Which of 14 crystals that contain bismuth has a formation energy of -1.236 eV/atom, within 0.100 eV/atom? The formation energy is calculated for one candidate at a time, with PBE in Quantum ESPRESSO 7.5. The mean nearest-neighbour distance of every candidate is known from earlier calculations. It is listed in the following table.

```
candidate,structure,mean nearest-neighbour distance (Å)
InCu3AgBi,P-6m2,2.656
NaBiO2,C2/m,2.204
AlBiO3,R-3c,2.025
TiZnBi2O6,P4mm,1.978
Ca2TaBiO6,I4/m,2.126
YCr2BiO6,R3,2.085
TiMn2BiO6,R3,1.998
V2MnCoBi2,R3m,2.498
Sr2Hf2Pb2Bi,Cc,3.057
CsBiO2,R-3m,2.626
Ga2InBi3,P3m1,2.818
Cu2BiSb,P-6m2,2.655
La2AlBiO6,P4/mmm,2.139
Ni2BiSb,P-6m2,2.606
```

Earlier results for crystals that contain bismuth show that those with a larger mean nearest-neighbour distance mostly have a higher formation energy. This trend guided the choice of candidates. La2AlBiO6 is calculated first. Its formation energy comes out as -2.305 eV/atom. This lies below the target. A larger mean nearest-neighbour distance is needed. V2MnCoBi2 has 2.498 Å and gives 0.235 eV/atom. The last two results define a straight line. It reaches the target near a mean nearest-neighbour distance of 2.290 Å. NaBiO2, with 2.204 Å, is closest. It yields -1.246 eV/atom. With -1.246 eV/atom, NaBiO2 meets the target. The search ends here.